The search covers 8 crystals of space group Fm-3m that contain oxygen, of which one with a minimum direct gap of 2.02 eV, to within 0.05 eV, is required. Each candidate is calculated individually with PBEsol in FLEUR. These calculations start from structures that had already been relaxed with LDA.

Each candidate is listed below with its mean atomic mass, which does not need to be calculated.

```json
[
  {"candidate": "SrZr2PbO6", "mean atomic mass (u)": 57},
  {"candidate": "ScTaGe2O6", "mean atomic mass (u)": 47},
  {"candidate": "SrHf2PbO6", "mean atomic mass (u)": 75},
  {"candidate": "BaSrTi2O6", "mean atomic mass (u)": 42},
  {"candidate": "BaTi2PbO6", "mean atomic mass (u)": 54},
  {"candidate": "TaAlGe2O6", "mean atomic mass (u)": 45},
  {"candidate": "Ba2ZrTiO6", "mean atomic mass (u)": 51},
  {"candidate": "SrTi2PbO6", "mean atomic mass (u)": 49}
]
```

Previous results for crystals of space group Fm-3m that contain oxygen indicate that the minimum direct gap is mostly larger where the mean atomic mass is higher. This relation informs the selection.

ScTaGe2O6 is calculated first and gives 1.74 eV.

Being too low, this value points to a crystal with a higher mean atomic mass. Ba2ZrTiO6, with 51 u, is calculated next and gives 2.44 eV.

On a linear estimate, the target should be met at a mean atomic mass near 49 u. SrTi2PbO6, with a mean atomic mass of 49 u, is the nearest of the remaining crystals and gives 1.99 eV.

Accordingly, this is the crystal that was looked for, and no further candidates need be examined.